Among 11 crystals that contain rubidium, a crystal with a minimum direct gap of 2.8 eV ± 0.1 eV is sought. Candidates are calculated one after another using VASP 6.6.1 at the r2SCAN level.

The table below lists the volume per atom of the candidates, as determined in earlier calculations.

```
candidate	volume per atom (Å³)
RbSn2As3O12 (R-3)	14.7
Rb3TeF (Pm-3m)	33.8
Rb2PtH6 (Fm-3m)	17.1
Cs2RbBiH6 (Fm-3m)	24.1
RbS3Cl (R3m)	31.0
RbAgO (I4/mmm)	24.4
CsRbO (half-Heusler)	28.4
RbSn2Sb3O12 (R-3)	16.7
CsRbSnI5F (Imm2)	43.6
RbLiTa2O6 (P4/mmm)	12.7
Rb2GeF6 (Fm-3m)	17.0
```

In earlier results for crystals that contain rubidium, the volume per atom and the minimum direct gap mostly move in opposite directions: a larger volume per atom goes with a smaller minimum direct gap. This trend is used in selecting the next candidate.

Rb2GeF6 was calculated first and yielded 7.2 eV. As the last result is too high, CsRbSnI5F, with a larger volume per atom (43.6 Å³), was calculated next and gave 1.0 eV. A straight line through the last two results put the target at a volume per atom of about 35.9 Å³. Of the remaining candidates, Rb3TeF came nearest (33.8 Å³) and gave 2.8 eV. The target of 2.8 eV is thereby met within the tolerance, and this crystal is identified as the one sought.